I wanted to find out which of 8 crystals that contain magnesium had a band gap of 0.7 eV, within 0.1 eV. The candidates were calculated one at a time with PBE in SIESTA. The following table lists the candidates with their mean atomic mass, which did not need to be calculated.

| candidate | mean atomic mass (u) |
|---|---|
| Mg3ScAg4 (Im-3m) | 69 |
| MgHgNF (P3m1) | 64 |
| CaMgFeH6 (F-43m) | 14 |
| MgZnO2 (P4/mmm) | 30 |
| MgZn2HgSe2S2 (P1) | 72 |
| MgZn5Hg2Te8 (P3m1) | 111 |
| Ba2Ca2LiMg3Zn4 (Pm) | 58 |
| MgCdSnO3 (Pmm2) | 51 |

Earlier results for crystals that contain magnesium showed that those with a higher mean atomic mass mostly had a smaller band gap, and this was used to guide the choice of candidates.

First, CaMgFeH6 was calculated, giving a band gap of 1.6 eV. Since the result was above the target, I moved to a higher mean atomic mass and took MgCdSnO3 (51 u). This gave 0.7 eV. This was the crystal that was being looked for, so the search ended.